We calculate the effective electron mass of 11 crystals that contain mercury one by one with PBEsol in VASP 6.6.1 until one reaches 0.219 mₑ within 0.020 mₑ. The following table shows the band gap of each candidate, taken from earlier calculations.

```
candidate     structure  band gap (eV)
ZnCdHgS3             C2           0.75
Mg2Hg2SeS3         Fmm2           0.90
Mg5HgS6            P3m1           1.36
BeHgS2              R3m           0.83
Zn3HgTeSe3           Cm           0.37
CdAg2HgAs2S6         P1           1.23
Mg3HgTe2SeS        P3m1           0.51
La2NiHgO6           R-3           0.97
Hf2ZnHgO6           R-3           1.88
Mg4ZnHgO6         P-3m1           1.17
Ga2HgSe4            I-4           0.92
```

Earlier results for crystals that contain mercury show that those with a larger band gap mostly have a larger effective electron mass. This guides the choice of candidates.

We begin with CdAg2HgAs2S6, which gives 0.498 mₑ. Since the result is too high, the next candidate has a smaller band gap. We choose La2NiHgO6 (0.97 eV) and obtain 2.286 mₑ. The result for La2NiHgO6 goes against the rule of thumb and away from the target, showing that the band gap does not settle the question alone. We continue with Zn3HgTeSe3, whose band gap is smaller at 0.37 eV, because the last result is too high. This yields 0.047 mₑ. A linear estimate from the last two results places the target near a band gap of 0.42 eV. The nearest remaining candidate is Mg3HgTe2SeS (0.51 eV), which yields 0.107 mₑ. The last two results, joined by a straight line, point to a band gap of about 0.77 eV. Among the candidates left, ZnCdHgS3 with 0.75 eV is nearest, and its result is 0.214 mₑ. The result matches the target within the tolerance, which identifies this crystal as the one sought.